One of 11 crystals of three elements is to be found whose longitudinal speed of sound is 7.463 km/s, to within 0.200 km/s. PET-MAD-S 1.6 calculations in UPET treat one candidate at a time. Known mean nearest-neighbour distances of the candidates, from earlier calculations:

```
candidate  structure  mean nearest-neighbour distance (Å)
NbV2C3          Immm                               2.1058
BaSrH4        P4/mmm                               2.5969
ZrAlPd          Imma                               2.7398
La4Bi3Sb       Pm-3m                               3.3144
TaMoC2        P4/mmm                               2.2050
AlCuRu2      Heusler                               2.5647
ScAlN2          R-3m                               2.1059
In2AsP         I-42d                               2.5807
NbMo2N3       P6_322                               2.1919
Cr2CO          P-6m2                               2.0194
TiNbAl6         Cmmm                               2.7046
```

The choice uses a trend from earlier results for crystals of three elements: where the mean nearest-neighbour distance is larger, the longitudinal speed of sound is mostly lower.

The first candidate is BaSrH4. Its longitudinal speed of sound comes out as 4.490 km/s. Too low, so next a crystal with a smaller mean nearest-neighbour distance: NbV2C3, at 2.1058 Å. It gives 8.245 km/s. Drawing a straight line through the last two results gives a mean nearest-neighbour distance of about 2.2081 Å. The closest remaining crystal is TaMoC2, at 2.2050 Å, with 6.183 km/s. A linear estimate puts the target at a mean nearest-neighbour distance of about 2.1434 Å. ScAlN2, at 2.1059 Å, is the nearest remaining candidate and gives 10.270 km/s. Linear estimate from the last two results: mean nearest-neighbour distance about 2.1740 Å. The nearest remaining candidate, NbMo2N3 at 2.1919 Å, gives 7.553 km/s. That is the crystal we were looking for, found after five runs.